Our question concerns SiO2 (rutile): what strain along [110] under uniaxial stress brings its volume per atom to 8.058 Å³, give or take 0.010 Å³? To find out, we run PBE calculations in Quantum ESPRESSO 7.5. You are limited to the settings -2, -1, 0, +1 and +2 %, and no runs can be made at values in between.

The first calculation, at +2 %, yields 8.190 Å³. Our current result is too high, and we know that stretching a crystal usually gives it more volume. This tells us which side of the range to search, and the next run, with 0 %, gives 8.054 Å³. Since the value now falls within the tolerance, no further runs are needed, and the search finishes after two runs. For an exact value of 8.058 Å³, interpolation between the runs gives a setting of about +0.06 %.